Task: find the biaxial strain in the (001) plane at which the volume per atom of Hf3Co4Ni2Si6 (F222) reached 13.61 Å³, within 0.01 Å³. Calculations were run with SevenNet-0 in SevenNet. Only the settings -0.5, 0, +0.5 and +1 % were available for runs.

First run at 0 %: 13.49 Å³. Result too low. Because stretching a crystal usually gives it more volume, the search moved to +1 %, which returned 13.61 Å³. The result lay within the tolerance, so the search stopped there.